## Screening films that contain tin by ionisation energy

The question for this part of the work was which of 8 films that contain tin reaches an ionisation energy of 7.64 eV, within 0.10 eV. We answered it with TPSS calculations in VASP, one candidate after another. Structural relaxation had already been carried out with r2SCAN before these values were calculated.

As a starting point, the band gap of each candidate, obtained in earlier calculations, is given in the table below.

| candidate | crystal structure | film | band gap (eV) |
|---|---|---|---|
| NaSnP(11-20) | P6_3mc | 5.9 Å | 1.1 |
| SnPbTeSe(11-20) | R3m | 8.8 Å | 0.9 |
| GeSn2Te2Se(11-20) | P3m1 | 8.5 Å | 0.8 |
| GeSnO4(010) | Cmmm | 6.6 Å | 1.6 |
| HfSnO4(001) | P2_1/m | 13.6 Å | 2.4 |
| Sn3TeSe2(100) | Immm | 8.7 Å | 0.5 |
| SnO2(110) | rutile | 13.5 Å | 1.1 |
| Sn3Te2Se(010) | C2/m | 13.1 Å | 0.6 |

Among films that contain tin, a larger band gap has generally gone together with a higher ionisation energy in earlier results, so the search was steered accordingly.

The search opened with Sn3Te2Se(010), which gave 4.46 eV.

The result was too low. We therefore chose a candidate with a larger band gap, GeSnO4(010) with 1.6 eV, and obtained 7.71 eV.

This is the crystal that was sought, so the search ended here after two runs.